Which of these 14 crystals that contain platinum comes to a Debye temperature of 148.6 K within 8.0 K? Candidates are taken one at a time, with PET-OMAD-S calculations in UPET. The volume per atom of each candidate is known from earlier calculations:

| candidate | volume per atom (Å³) |
|---|---|
| PtW (Pmma) | 15.1 |
| Al4Ni3Pt (Im-3m) | 12.5 |
| PdPtSi2 (Pmn2_1) | 14.7 |
| YSc3Pt4Sb4 (P-43m) | 21.5 |
| Ga2Pt (antifluorite) | 17.3 |
| PdPtTe4 (P2_1/c) | 23.8 |
| Ta3Nb3GaPt (R3) | 16.9 |
| Ag3Pt (Cu3Au type) | 16.1 |
| LiMg2Pt (Heusler) | 16.1 |
| ZnPt6Sn (Fm-3m) | 15.3 |
| Pt5Rh3 (I4/mmm) | 14.4 |
| Cd7Pt3 (Im-3m) | 20.6 |
| ZrPtSi (Pnma) | 16.0 |
| MgPt2 (cubic Laves) | 16.9 |

The choice is steered by earlier results for crystals that contain platinum, in which volume per atom and Debye temperature mostly move in opposite directions, a larger volume per atom going with a lower Debye temperature.

The calculation for ZnPt6Sn, the first candidate, gives 264.3 K.

That is too high, so a crystal with a larger volume per atom is next: Cd7Pt3, whose volume per atom is 20.6 Å³. It gives 151.3 K.

This crystal meets the target of 148.6 K, so no further candidates need checking.